At which share of Te replaced by S does the lattice parameter c of CdCu2SnTe4 (I-42m) reach 12.18 Å, within 0.02 Å? Answered by r2SCAN calculations in VASP 6.6.1. Choice of setting is restricted to 0, 6.25, 12.5 and 25 %.

Start at 25 %, giving 12.00 Å. Since the first run already sat at an end of the range and came out too low, the search can only move the other way. 12.5 % gives 12.18 Å. This lies within tolerance. No further runs are needed.